## Finding a target mean nearest-neighbour distance among crystals of space group P3m1

Using the unnamed code with rVV10, candidates from 9 crystals of space group P3m1 are calculated one by one until one has a mean nearest-neighbour distance of 1.9239 Å within 0.0400 Å.

Known values of mean atomic mass for the candidates are as follows.

| candidate | mean atomic mass (u) |
|---|---|
| MoSeS | 69.0 |
| Ge2BiSbTe5 | 123.8 |
| Ga2BiI | 118.8 |
| ZnSiGe2O5 | 35.4 |
| HfCdGe2O5 | 57.4 |
| Ti3VSe2S6 | 45.4 |
| GeSn5C4 | 71.4 |
| In3GeBiTe7 | 126.6 |
| NbMoTeSe3 | 92.2 |

Among crystals of space group P3m1, earlier results show that a higher mean atomic mass mostly goes with a larger mean nearest-neighbour distance, and the choice follows this. For HfCdGe2O5, the first candidate, the mean nearest-neighbour distance is 2.1221 Å. That is too high, so a crystal with a lower mean atomic mass is next: ZnSiGe2O5, whose mean atomic mass is 35.4 u. It gives 1.9407 Å. The search ends here, after two runs: this crystal meets the target, 1.9239 Å.